For Cu3AgO2 (Cmce), the volume per atom depends on strain along [100] under uniaxial stress. The aim is a value of 13.88 Å³, within 0.01 Å³. The calculations are done with PBEsol in GPAW. The settings at which a calculation may be performed are restricted to -2, -1, 0, +1 and +2 %.

The search begins at 0 %. There the value is 13.91 Å³. So far the result was too high. It is known that stretching a crystal usually gives it more volume. That pointed to −1 % as the next setting. The run gave 13.88 Å³. This is within the tolerance. The search ends here.